We search 9 crystals of space group I-4 that contain oxygen for one with a band gap of 2.53 eV within 0.10 eV, calculating the band gap with LDA in Quantum ESPRESSO for one candidate at a time. All crystal structures are relaxed beforehand with PBE. The table below lists the mean atomic mass of each candidate, which is known beforehand.

```
candidate,mean atomic mass (u)
CaTiRuPbO6,49.22
Mg4NbAlO8,24.65
BaSrAu4O8,81.49
ZrHfGeSnO8,49.09
ZrHfSiGeO8,41.54
GaPO4,27.45
SiO2,20.03
Hf2SiGeO8,48.81
ZrHfGe2O8,45.25
```

We rely on earlier results for crystals of space group I-4 that contain oxygen, in which a higher mean atomic mass mostly accompanies a smaller band gap, to select among the candidates. Starting with Hf2SiGeO8, we find a band gap of 4.33 eV. This is too high, so we turn to a crystal with a higher mean atomic mass: CaTiRuPbO6, with 49.22 u, gives 0.00 eV. The value falls short of the target, and we choose ZrHfGeSnO8, whose mean atomic mass is lower at 49.09 u. It gives 3.17 eV. Search terminated without result. From the results so far and the search rule, the sought crystal should have a mean atomic mass between 49.09 u and 49.22 u. None of the untried candidates falls in this interval. Closest value obtained: 3.17 eV, for ZrHfGeSnO8.